Progress on matching a set volume per atom among crystals of space group C2/c that contain fluorine

Using PBE+U in VASP, we searched among 10 crystals of space group C2/c that contain fluorine for one whose volume per atom is 17.27 Å³, allowing a deviation of 0.20 Å³, and calculated the candidates one by one.

Below, each candidate appears with its mean atomic mass, which was available from the outset.

| candidate | mean atomic mass (u) |
|---|---|
| Rb3Cr2O2F7 | 38 |
| KMnFeF6 | 29 |
| LiCoCu2F7 | 30 |
| CsFeCoF6 | 40 |
| LiCrF4 | 22 |
| Co2SeO4F2 | 33 |
| K3Cr2O2F7 | 28 |
| Cs3Cr2O2F7 | 48 |
| BaCrCoF7 | 38 |
| CsCoCuF5 | 44 |

The selection was guided by the trend seen earlier for crystals of space group C2/c that contain fluorine, in which a higher mean atomic mass mostly comes with a larger volume per atom.

1. The search opened with KMnFeF6, which gave 16.80 Å³.
2. Since the value lay below the target, the next candidate was LiCoCu2F7, which has a higher mean atomic mass of 30 u, and its calculation returned 12.15 Å³.
3. The result for LiCoCu2F7 moved away from the target, contrary to the rule of thumb, so the mean atomic mass is evidently not all that counts. We continued the search from there. As that fell short of the target, Cs3Cr2O2F7 followed, a crystal with a higher mean atomic mass (48 u), and it gave 19.54 Å³.
4. Since the value lay above the target, the next candidate was Rb3Cr2O2F7, which has a lower mean atomic mass of 38 u, and its calculation returned 17.31 Å³.

With this result the sought crystal had been found, and no further candidates were examined.